## Screening crystals that contain indium for a chosen value of formation energy

Which of the 12 crystals that contain indium has a formation energy of -0.14 eV/atom, within 0.02 eV/atom? We calculate the formation energy of one candidate after another with PBE in GPAW.

The table below gives the mean atomic mass of each candidate, which is already known.

```
candidate,structure,mean atomic mass (u)
LuIn2Ge,P4/mmm,119
Sr2VInO6,P4/mmm,44
InP,wurtzite,73
InSbTe3,Immm,124
In2SbAs,Pmn2_1,107
In4Sb3As,Amm2,112
In3Ni2Au,Cmmm,110
ScAlGaInN4,P2/m,39
AlInCu2Se4,P-3m1,73
ScAlIn2N4,P2/m,45
InPd,CsCl type,111
LiIn2AgTe4,I-4,107
```

Earlier results for crystals that contain indium show that those with a higher mean atomic mass mostly have a higher formation energy, and we use this to guide the choice of the next candidate.

1. InP is calculated first, and its formation energy is -0.25 eV/atom.
2. That is too low, so the next candidate should have a higher mean atomic mass: LiIn2AgTe4, with 107 u, which gives -0.47 eV/atom.
3. The result for LiIn2AgTe4 moved away from the target, against the rule of thumb, so the mean atomic mass is not all that counts. The search continues nonetheless. Since the result is below the target, we turn to a crystal with a higher mean atomic mass, namely InSbTe3 (124 u). It gives -0.13 eV/atom.

We have therefore found the crystal in question and can stop here.